For YAs (zinc blende), the pressure is sought at which the width of the top valence band equals 1.96 eV within a tolerance of 0.09 eV. The calculations are done with PBE in the unnamed code. Runs are possible at -2, -1, 0, 3, 7, 15, 30, 50 and 75 GPa, and at no intermediate or other setting.

Starting at 0 GPa, the calculation gives 0.73 eV.
This value is too low. Since a single run does not show in which direction to move, a second run is made at 15 GPa. It gives 1.17 eV.
Drawing a straight line through the last two points puts the target near 41.9 GPa. The next run is therefore made at 50 GPa, the nearest available setting, and gives 2.00 eV.
The target is thus met within the tolerance, and the search concludes after three runs.